For Co3Ir (P-6m2), the share of Ir replaced by Pd that gives a lattice parameter c of 8.042 Å, within 0.005 Å, is sought with PBEsol calculations in the unnamed code. Available settings for runs: 0, 25, 50, 75 and 100 %, and none in between.

Run one: 50 %, with 8.097 Å.
The value exceeds the target, and the right direction is not yet clear. At 0 %, the result is 8.042 Å.
That meets the target of 8.042 Å within tolerance. The search stops here, after two runs.